One by one, 16 crystals of four elements are calculated with r2SCAN in the unnamed plane-wave code, with the goal of finding a minimum direct gap of 0.66 eV within 0.10 eV. Earlier calculations provide the formation energy for all of the candidates, summarised in the table that follows.

<table>
<tr><th>candidate</th><th>structure</th><th>formation energy (eV/atom)</th></tr>
<tr><td>Li2Ta2PbO7</td><td>I4/mmm</td><td>-2.651</td></tr>
<tr><td>Y2Sc3GaN6</td><td>C2/m</td><td>-1.688</td></tr>
<tr><td>MgPb2TeSe2</td><td>Immm</td><td>-0.793</td></tr>
<tr><td>Y3Sc2GaN6</td><td>C2/m</td><td>-1.630</td></tr>
<tr><td>YBiTeO2</td><td>I4mm</td><td>-2.109</td></tr>
<tr><td>AlGa2BiO6</td><td>Cm</td><td>-2.031</td></tr>
<tr><td>Be2InCuS4</td><td>I-42m</td><td>-0.898</td></tr>
<tr><td>Cs2BiSbTe4</td><td>C2/m</td><td>-0.675</td></tr>
<tr><td>Ga2CuAuS4</td><td>I-4</td><td>-0.593</td></tr>
<tr><td>Ba3In2S3O3</td><td>Imm2</td><td>-1.925</td></tr>
<tr><td>GaInAg2Se4</td><td>I-4</td><td>-0.538</td></tr>
<tr><td>LiTl2SbI6</td><td>Fm-3m</td><td>-0.783</td></tr>
<tr><td>GaBiTeO6</td><td>P312</td><td>-1.487</td></tr>
<tr><td>BaHf2PbO6</td><td>Imm2</td><td>-3.204</td></tr>
<tr><td>LiGaSiSe4</td><td>I-4</td><td>-0.827</td></tr>
<tr><td>CaZrAl2O6</td><td>P4/mmm</td><td>-3.219</td></tr>
</table>

Among crystals of four elements, a higher formation energy has mostly gone together with a smaller minimum direct gap in earlier results, and the search makes use of this.

Starting with Y3Sc2GaN6, we obtain a minimum direct gap of 0.91 eV. As the value is too high, the next candidate should have a higher formation energy. For GaBiTeO6, with -1.487 eV/atom, the calculation gives 3.00 eV. Against the guiding tendency, GaBiTeO6 ends up further from the target, a reminder that the formation energy is not all that counts. We carry on. Being above the target, this result leads us to GaInAg2Se4, which has a higher formation energy of -0.538 eV/atom. The calculation returns 0.62 eV. That crystal meets the target within the tolerance, so the search concludes here, having taken three runs.